Target: an ionisation energy of 5.03 eV, within 0.08 eV, among 11 films that contain gallium. Each candidate is calculated in turn with PBEsol+D3(BJ) in SIESTA. Before these calculations, all structures were relaxed using PBEsol. The table below lists the band gap of each candidate, taken from earlier calculations.

| candidate | crystal structure | film | band gap (eV) |
|---|---|---|---|
| Al3GaInAs5(100) | Imm2 | 4.1 Å | 1.56 |
| AlGa2Sb3(100) | Imm2 | 4.3 Å | 1.20 |
| GaIn3N4(010) | Cm | 5.2 Å | 0.51 |
| Ga2AsP(11-20) | R3m | 3.9 Å | 1.71 |
| Ga3As2P(100) | Pmn2_1 | 4.0 Å | 1.68 |
| InGaZnO4(11-20) | R3m | 8.3 Å | 1.49 |
| Al2GaIn2As5(11-20) | R3m | 6.2 Å | 0.37 |
| GaInP2(100) | Pmn2_1 | 8.0 Å | 1.30 |
| Ga4InSb4P(010) | Cm | 4.3 Å | 1.19 |
| Ga2O3(100) | C2/m | 17.9 Å | 2.13 |
| AlGaO3(11-20) | R3c | 4.9 Å | 2.02 |

Earlier results for films that contain gallium show that those with a larger band gap mostly have a higher ionisation energy. This guides the choice of candidates.

1. Run 1: Ga3As2P(100), with 5.26 eV.
2. That is too high, so a crystal with a smaller band gap is next: InGaZnO4(11-20), with a band gap of 1.49 eV. It gives 6.13 eV.
3. The result for InGaZnO4(11-20) moved away from the target, against the rule of thumb, so band gap is not all that counts. The search continues. With the result too high, the search moves to GaIn3N4(010), whose band gap is 0.51 eV, a smaller value. It yields 5.15 eV.
4. The next choice follows a straight line through the last two results, which reaches the target at a band gap near 0.39 eV. Nearest remaining is Al2GaIn2As5(11-20) (0.37 eV), with 5.08 eV.

This is the crystal the search was looking for, so it ends here.